Search for the biaxial strain in the (010) plane that sets the density of states near the Fermi level of ZrCo5RuGe6 (Cmm2)

We determine, with PBEsol calculations in VASP, the biaxial strain in the (010) plane that brings the density of states near the Fermi level of ZrCo5RuGe6 (Cmm2) to 0.85 states/eV per atom within 0.01 states/eV per atom. The available settings are limited to -3, -1.5, 0, +1.5 and +3 %.

The search begins at 0 %, with a result of 0.75 states/eV per atom. The value is below the target. Since a single run gives no direction, a second run follows at +1.5 %, with 0.80 states/eV per atom.

A linear estimate from the last two runs places the target near +3.0 %. The closest setting that can be run is +3 %, and it gives 0.85 states/eV per atom. The result lies within the tolerance, so the search stops here.